The task: find the share of Ba replaced by Ca at which Ba6NaLiN2 (P-6m2) has a mean nearest-neighbour distance of 2.658 Å, give or take 0.010 Å. Each trial is a PBEsol calculation run in VASP 6.6.1. Keep in mind that results can be obtained for 0, 16.7, 66.7, 83.3 and 100 % only, so those are the settings we can check.

The first run, at 16.7 %, gives 2.865 Å. The value is above the target, but a single run does not show the direction. A second run at 83.3 % gives 2.661 Å. This meets the target of 2.658 Å within the tolerance, which took two runs in all.